The target is an effective hole mass of 0.43 mₑ, with a tolerance of 0.04 mₑ. The candidates are 13 crystals that contain phosphorus. The effective hole mass comes from PBE+D3(BJ) calculations in VASP, one crystal at a time. For each candidate, the band gap is known from earlier calculations. The values follow.

```
candidate    structure  band gap (eV)
AsPBr4N2            Cm            2.1
Pd3P2S8          P-3m1            1.4
AlBP2            P-4m2            0.6
B2PN              Cmm2            0.6
CaMgPI             R3m            1.8
Al4Ga2Sb3P3         Pm            0.4
GePN3             Amm2            0.8
In2PBr             R3m            1.2
LiAlSn2P4          I-4            1.2
Cd2SbPS6            Cm            1.3
Be2PI             P3m1            1.5
GaAlP2            P3m1            1.5
Al2PBr             R3m            0.7
```

Within crystals that contain phosphorus, the effective hole mass is mostly larger where the band gap is larger. Earlier results show this trend. It guides which candidate comes next.

First candidate: Al4Ga2Sb3P3, with an effective hole mass of 0.20 mₑ.

The value falls short. Moving to a larger band gap, the next candidate is Al2PBr (0.7 eV). It gives 0.42 mₑ.

That is close enough to 0.43 mₑ. This crystal is the one looked for.